Search for a given minimum direct gap among films that contain cadmium

Among 13 films that contain cadmium, one is sought whose minimum direct gap equals 2.5 eV, to within 0.1 eV. Candidates are calculated one after another with r2SCAN, using the unnamed code.

Previous calculations have established the mean nearest-neighbour distance of each candidate, and these values are summarized in the table.

| candidate | crystal structure | film | mean nearest-neighbour distance (Å) |
|---|---|---|---|
| Cd3SeS2(100) | Imm2 | 8.4 Å | 2.51 |
| CdCN2(11-20) | R-3m | 5.3 Å | 1.47 |
| CdS(10-10) | wurtzite | 14.6 Å | 2.50 |
| CdHgTeS(11-20) | R3m | 4.4 Å | 2.55 |
| ZnCdO2(110) | P4/mmm | 11.5 Å | 2.18 |
| MgZn3Cd2O6(10-10) | P31m | 5.1 Å | 1.94 |
| In4CdSb4S(11-20) | R3m | 6.8 Å | 2.72 |
| Zn2CdTe3(100) | I-4m2 | 8.8 Å | 2.64 |
| CdSiBi2(110) | I-42d | 4.6 Å | 2.66 |
| CdSe(110) | rock salt | 8.0 Å | 2.66 |
| CdGeN2(010) | Pna2_1 | 13.7 Å | 1.93 |
| CsCd4As3(11-20) | R-3m | 9.0 Å | 2.78 |
| Mg2CdSeS2(010) | Cmc2_1 | 10.7 Å | 2.44 |

Earlier results for films that contain cadmium show that those with a larger mean nearest-neighbour distance mostly have a smaller minimum direct gap, and this tendency guides the choice of candidates. The first calculation concerns MgZn3Cd2O6(10-10) and yields a minimum direct gap of 1.8 eV. Because this value is below the target, the next calculation concerns CdCN2(11-20), whose mean nearest-neighbour distance is smaller, at 1.47 Å. It returns 2.5 eV. The value lies within the tolerance of the target, and the crystal sought has been identified after two runs.